Among 13 crystals that contain selenium, which one has a transverse speed of sound of 3.33 km/s, to within 0.06 km/s? Each candidate is calculated in turn with LDA, using VASP.

The table below lists the volume per atom of every candidate, taken from earlier calculations.

```
candidate  structure  volume per atom (Å³)
AlTlSe2       I4/mcm                 24.33
Zn4TeSe2S       Amm2                 22.23
LiAlSe2         R-3m                 17.90
NaVSeS         P-6m2                 16.68
MgHgSe2        P-4m2                 26.72
Ag2Se           Cmcm                 20.77
AlCuSeS          R3m                 19.23
Mg3ZnSe4      P4/mmm                 19.22
Zn2TeSe         P3m1                 24.37
Zn2HgSeS2         Cm                 21.49
Sn4SeS7          R3m                 22.86
Cd3HgSe4       P-43m                 27.54
NaTaSeS        P-6m2                 18.07
```

In earlier results for crystals that contain selenium, crystals with a larger volume per atom have usually had a lower transverse speed of sound. The search makes use of this trend. For AlTlSe2, the first candidate, the calculated transverse speed of sound is 1.69 km/s. This is too low, so the next candidate should have a smaller volume per atom: NaVSeS, with 16.68 Å³. It gives 3.35 km/s. As this falls within the tolerance, the search ends with this crystal, after two runs in total.